Among 9 crystals that contain gallium, we look for one whose maximum zone-centre phonon frequency without LO shift comes to 648.96 cm⁻¹, with a tolerance of 20.00 cm⁻¹. We compute the maximum zone-centre phonon frequency without LO shift candidate by candidate, using PET-OMAD-S in UPET 0.3.1.

From earlier calculations, I already know the volume per atom of every candidate:

\begin{tabular}{lr}
\hline
candidate & volume per atom (Å³) \\
\hline
Ga6AsPN4 (P3m1) & 14.2 \\
AlGa5Sb6 (P3m1) & 28.6 \\
ScGaGe (P6\_3/mmc) & 17.5 \\
AlGa3PN3 (P3m1) & 13.2 \\
GaTlTeSe (Fmmm) & 27.6 \\
YGa4InN6 (Cm) & 13.0 \\
AlGaInSb3 (P3m1) & 30.7 \\
YAl2GaN4 (C2/m) & 10.1 \\
Ga3InSb2N6 (P3m1) & 14.1 \\
\hline
\end{tabular}

Earlier results for crystals that contain gallium show that those with a larger volume per atom mostly have a lower maximum zone-centre phonon frequency without LO shift. I use this to guide the choice.

We start with YGa4InN6, whose maximum zone-centre phonon frequency without LO shift comes out at 692.82 cm⁻¹. To bring the result down, we look for a crystal with a larger volume per atom. Ga3InSb2N6, at 14.1 Å³, gives 686.15 cm⁻¹. With the result above the target, we turn to a larger volume per atom. The candidate Ga6AsPN4 has a volume per atom of 14.2 Å³ and gives 652.05 cm⁻¹. The search stops here, after three runs, because this crystal meets the target closely enough.